At what biaxial strain in the (010) plane does the density of Mg2ZnO3 (Immm) reach 4.666 g/cm³, to within 0.010 g/cm³? This is answered with a series of rigid-ion Morse calculations in LAMMPS 22 Jul 2025. Only the settings -2, -1, 0, +1 and +2 % are available for runs in this workflow.

Starting at 0 % gives a value of 4.786 g/cm³.

Because stretching a crystal usually lowers its density and the current value is too high, the workflow selects +1 % as the next setting. It returns 4.725 g/cm³.

Drawing a straight line through the two most recent points suggests about +2.0 %. The closest setting that can be used is +2 %, yielding 4.664 g/cm³.

With this value inside the tolerance, the workflow finishes.